## Tuning the longitudinal speed of sound of GaIn3P4 (Amm2) by varying the share of P replaced by As

Using MACE-MPA-0+D3(BJ) in MACE 0.3.16, we searched for the share of P replaced by As at which the longitudinal speed of sound of GaIn3P4 (Amm2) came to 4.489 km/s, within 0.050 km/s. For this question, the available settings were 0, 25, 50, 75 and 100 %, and each run used one of these values.

The first run, at 75 %, gave 4.175 km/s. The value was below the target. Since one run could not show the direction, a second run was made at 50 %, which gave 4.468 km/s. As this was close enough to 4.489 km/s, the search was finished.